**Crystals that contain vanadium screened for density of states near the Fermi level**

This section searches 11 crystals that contain vanadium for a density of states near the Fermi level of 0.678 states/eV per atom, within 0.050 states/eV per atom. Calculations are done individually with VASP, using AM05. The input structures were relaxed with PBEsol prior to this work. The following table lists the candidates with their mean atomic masses, which are known beforehand.

\begin{tabular}{lr}
\hline
candidate & mean atomic mass (u) \\
\hline
TiVSi3Ge (C2) & 42.62 \\
VMnAs2 (P-3m1) & 63.93 \\
TiVCd (I4mm) & 70.41 \\
BiVO4 (P4/mmm) & 53.99 \\
V4Zn5 (I4/mmm) & 58.96 \\
HfV2 (cubic Laves) & 93.46 \\
Zr2VMn4W (R-3m) & 79.62 \\
NbVO4 (I-4m2) & 34.64 \\
VO2 (rutile) & 27.65 \\
HfV (WC type) & 114.72 \\
V3Al (Pm-3n) & 44.95 \\
\hline
\end{tabular}

Earlier results for crystals that contain vanadium show that those with a higher mean atomic mass mostly have a higher density of states near the Fermi level. This guides the choice of candidates.

For BiVO4, the first candidate, the calculated density of states near the Fermi level is 0.455 states/eV per atom. Too low. Moving to a higher mean atomic mass, the next run is VMnAs2 (mean atomic mass 63.93 u), with a result of 0.809 states/eV per atom. The linear estimate is a mean atomic mass of about 60.25 u. Among the candidates not yet calculated, V4Zn5 is closest with 58.96 u. It gives 0.693 states/eV per atom. This is the required crystal. The search is complete after three runs.